**Finding a crystal with the right band gap among crystals of space group R3m**

Here there are 11 crystals of space group R3m, and the goal is the one whose band gap comes to 6.45 eV, within 0.20 eV. Each candidate is calculated separately with G0W0@PBE, using VASP. The crystal structures were relaxed beforehand with r2SCAN, and these calculations start from those structures. We already know the mean atomic mass of all the candidates:

```
candidate  mean atomic mass (u)
KNO3                         20
Si3Sn                        51
RbGeI3                      108
NaGeI3                       95
NaNO3                        17
CsYBr2Cl2                    75
K2BrClO6                     29
KGeI3                        98
CsGeI3                      117
Na3SbSeS3                    46
ZrHfPb2O6                    78
```

What guides the choice is a trend in earlier results for crystals of space group R3m: where the mean atomic mass is higher, the band gap is mostly smaller.

We start with ZrHfPb2O6, and its band gap comes out as 3.52 eV. Since that is too low, Na3SbSeS3, with a lower mean atomic mass of 46 u, is next. Result: 3.22 eV. For Na3SbSeS3 the rule of thumb fails, and the result drifts away from the target. So the mean atomic mass isn't everything, and we carry on. We're below the target, so we pick NaNO3, whose mean atomic mass of 17 u is lower. That gives 6.46 eV. So the search stops here, since this crystal is the one we were after, found after three runs.